This search aims to identify, among 11 crystals of space group P-4m2, one whose band gap equals 4.196 eV within 0.100 eV. The band gap of each candidate is computed individually with PW91 in VASP 6.6.1.

Values of the formation energy from earlier calculations are available for all candidates and are collected below.

```json
[
  {"candidate": "SiSn2C", "formation energy (eV/atom)": 0.66},
  {"candidate": "ZrHfS4", "formation energy (eV/atom)": -1.35},
  {"candidate": "SiSn2Pb", "formation energy (eV/atom)": 0.22},
  {"candidate": "TaAlO4", "formation energy (eV/atom)": -2.82},
  {"candidate": "ZrHfO4", "formation energy (eV/atom)": -3.57},
  {"candidate": "Si3Ge4Sn", "formation energy (eV/atom)": 0.07},
  {"candidate": "HfSnSe4", "formation energy (eV/atom)": -0.62},
  {"candidate": "Si3Ge4Pb", "formation energy (eV/atom)": 0.15},
  {"candidate": "SiGeSn2", "formation energy (eV/atom)": 0.10},
  {"candidate": "ZrHfSe4", "formation energy (eV/atom)": -1.08},
  {"candidate": "ZrGeO4", "formation energy (eV/atom)": -2.37}
]
```

Among crystals of space group P-4m2, earlier results indicate that a higher formation energy mostly goes with a smaller band gap. The search uses this as a guide. The first candidate is SiSn2C, with a calculated band gap of 0.000 eV. Because the result lies below the target, the choice falls on a crystal with a lower formation energy, namely ZrHfO4 (-3.57 eV/atom). The calculated value is 4.243 eV. This satisfies the tolerance, so the crystal is the one sought. The search required two runs in total.